This section describes a search among 15 crystals of two elements for a volume per atom of 21.179 Å³, allowing 0.700 Å³. Candidates are calculated one at a time with GFN1-xTB in tblite 0.8.0.

As a guide, the following table lists the known mean atomic mass of each candidate.

```
candidate,mean atomic mass (u)
Si2Ge (P-3m1),43
PtRu7 (Fmm2),113
GeSn (Pmna),96
SiC3 (P-4m2),16
WS2 (P2_1/c),83
Si7Sn3 (R3m),55
SiC3 (P3m1),16
Ge2C3 (R3m),36
Si11Sn (C222),36
BAs (wurtzite),43
TiN (rock salt),31
CuCl (wurtzite),49
SiGe3 (Cc),61
Ge7Sn (P3m1),78
SiC2 (P3m1),17
```

To guide the choice, we rely on earlier results for crystals of two elements: in these, a higher mean atomic mass is mostly found together with a larger volume per atom. The first candidate is Ge2C3. Its volume per atom is 11.385 Å³. To raise the value, the next candidate is Ge7Sn, with a higher mean atomic mass, namely 78 u. Its result is 25.211 Å³. A straight line through the last two results puts the target at a mean atomic mass of about 66 u. Of the candidates left, SiGe3 comes nearest, at 61 u, and it gives 21.898 Å³. The linear estimate from the last two results is a mean atomic mass of about 57 u. Among the remaining crystals, Si7Sn3, with 55 u, is nearest, and its value is 24.968 Å³. Here the rule of thumb fails, since Si7Sn3 lies further from the target than before. Other factors besides the mean atomic mass play a part, and the search continues. We are above the target, so a crystal with a lower mean atomic mass comes next. For BAs, with 43 u, the value is 13.065 Å³. From a straight line through the two latest results, the target should be near a mean atomic mass of 51 u. The nearest candidate left is CuCl, at 49 u, with a result of 20.915 Å³. This value lies within the tolerance of the target, so this crystal is the one we were looking for.